Question: which of 10 crystals with the cubic Laves structure has a density of states near the Fermi level of 0.921 states/eV per atom, within 0.020 states/eV per atom? We calculate the density of states near the Fermi level with LDA in VASP 6.6.1, one candidate at a time.

Earlier calculations give the mean nearest-neighbour distance for each candidate, as follows.

| candidate | mean nearest-neighbour distance (Å) |
|---|---|
| ThIr2 | 2.840 |
| Li2Mg | 2.858 |
| ThNi2 | 2.675 |
| Li2Y | 3.011 |
| TiCo2 | 2.425 |
| ZrCo2 | 2.520 |
| GdRu2 | 2.772 |
| ThPt2 | 2.880 |
| HfCo2 | 2.504 |
| CaLi2 | 3.178 |

For crystals with the cubic Laves structure, earlier results point one way: a larger mean nearest-neighbour distance mostly comes with a lower density of states near the Fermi level. The choice of candidate follows this.

1. First candidate: TiCo2. Its density of states near the Fermi level comes out at 1.295 states/eV per atom.
2. Too high, so we go to a larger mean nearest-neighbour distance: ThIr2 (2.840 Å), which gives 0.930 states/eV per atom.

This crystal meets the condition, and the search ends here.